Aim: to find the biaxial strain in the (0001) plane at which the strain normal to the plane of Ni4Si3Ge (R3) reaches −3.147 %, within 0.300 %. Method: PBEsol calculations in VASP. Calculations can be carried out at the following settings only: -3, -1.5, +1.5 and +3 %.

Starting at +1.5 %, the calculation yields −1.613 %. At this stage the result is too high, and a crystal that is stretched in a plane usually gets thinner across it. Setting +3 % is therefore run next. It gives −3.309 %. With this result inside the tolerance, the search is concluded. By interpolation between the runs, the setting for exactly −3.147 % is about +2.86 %.